Target: a Fermi velocity of 2.057 ×10⁵ m/s ± 0.200 ×10⁵ m/s, among 9 crystals of three elements. Each Fermi velocity is calculated individually with BLYP in Quantum ESPRESSO. The crystal structures were relaxed beforehand with PBE.

The candidates and their known mean atomic masses are listed here.

```
candidate	mean atomic mass (u)
TiAl2Ni (P3m1)	40.1
TiAl2Ag (P3m1)	52.4
Cd2SbI (R-3m)	118.4
TiAl2Co (P3m1)	40.2
V2CO (P-6m2)	32.5
CuAg2Sn (P3m1)	99.5
W2CO (P-6m2)	98.9
Cd2AsI (R-3m)	106.7
MgRuN2 (R3m)	38.3
```

For crystals of three elements, earlier results link a higher mean atomic mass to a higher Fermi velocity in most cases. This trend guides which candidate is tried next.

For TiAl2Ag, the first candidate, the calculated Fermi velocity is 2.327 ×10⁵ m/s.

Above the target, so the search turns to a lower mean atomic mass. TiAl2Ni, at 40.1 u, yields 1.947 ×10⁵ m/s.

TiAl2Ni gives 1.947 ×10⁵ m/s, which meets the target of 2.057 ×10⁵ m/s. In total this needed two runs.